We search 12 crystals that contain hafnium for one with a formation energy of −1.29 eV/atom to within 0.10 eV/atom, running PBE calculations in GPAW one candidate at a time. Earlier calculations give the mean nearest-neighbour distance of each candidate, listed below.

```
candidate      structure  mean nearest-neighbour distance (Å)
HfS2            fluorite                                 2.70
Ba2SrHfTi2O9        P3m1                                 2.15
Hf2Si2Ge3C          Fmm2                                 2.23
HfMoSi              P3m1                                 2.55
HfGe3Sn4            P3m1                                 2.69
HfIr3         Cu3Au type                                 2.80
HfNiF6             Fm-3m                                 2.02
Hf6AlBSb             P-6                                 2.73
Hf4W2C3N3             Pm                                 2.21
HfGeSnC             P3m1                                 2.28
Zr2HfTiO8           C222                                 2.02
Ba3HfTi2O9         P-3m1                                 2.18
```

Among crystals that contain hafnium, a larger mean nearest-neighbour distance has mostly gone with a higher formation energy in earlier results, which helps us decide what to try.

Our first calculation is for HfIr3, and it gives a formation energy of −0.76 eV/atom. Since the result is above the target, we pick a crystal with a smaller mean nearest-neighbour distance, namely HfS2 (2.70 Å). It gives −1.24 eV/atom. That lies close enough to −1.29 eV/atom, so this is the crystal the search was meant to find.